Question: at which biaxial strain in the (001) plane does the mean nearest-neighbour distance of Zr2Zn5Pd5 (Cm) reach 2.610 Å, within 0.001 Å? Calculations with PET-OMat-S in UPET answer it. Runs are possible only at -1.6, -0.8, 0 and +0.8 %.

We start at 0 % and get 2.600 Å. The value is too low. To learn which way it moves, we run at −0.8 % as well and obtain 2.610 Å. With this result inside the tolerance, the search ends. It takes two runs in all.